The aim is to find the pressure at which LaScO3 (P3m1) has a lattice parameter a of 3.6889 Å (tolerance 0.0020 Å). Calculations were run with SCAN in GPAW. The available settings are limited to 0, 1.5, 3 and 4.5 GPa.

Run 1 is at 0 GPa and gives 3.6934 Å. The value so far is too high. Since pressure usually shortens the lattice parameters, the next run used 3 GPa, which gave 3.6749 Å. The runs at 0 GPa and 3 GPa enclose the target, so the next setting is 1.5 GPa, between them. The result is 3.6851 Å. Between the neighbouring settings 0 GPa and 1.5 GPa the result passes through 3.6889 Å, but no available setting lands within the tolerance. The best is 1.5 GPa, which gave 3.6851 Å. By linear interpolation the target would be reached at about 0.8 GPa.